At which pressure does the lattice parameter a of Au4C3 (R-3m) reach 3.186 Å within 0.004 Å? Determined by calculations with PBE in SIESTA 5.4.2. Calculations can be run at 0, 2.5, 5 and 7.5 GPa and at no other settings.

Starting at 0 GPa, the result is 3.273 Å. It is known that pressure usually shortens the lattice parameters. With the value too high, this favours 5 GPa, which gives 3.211 Å. A straight line through the last two runs reaches the target at about 7.0 GPa. The nearest available setting, 7.5 GPa, gives 3.187 Å. The search is complete after three runs, as this result lies within tolerance.